At what strain along [100] under uniaxial stress does the volume per atom of ZrO2 (Pca2_1) reach 11.38 Å³, to within 0.01 Å³? This is answered with a series of r2SCAN calculations in VASP 6.6.1. The workflow supports runs at the following settings only: -2.4, -1.2, 0, +1.2 and +2.4 %.

A first calculation at 0 % returns 11.41 Å³.

At this point the result is too high. It is known that stretching a crystal usually gives it more volume, so the search moves to -1.2 %, obtaining 11.34 Å³. Between -1.2 % and 0 %, which are neighbours among the available settings, the result passes through 11.38 Å³ without either run landing within the tolerance. The closest result is 11.41 Å³, from 0 %. Interpolating linearly gives an estimate of about -0.5 %.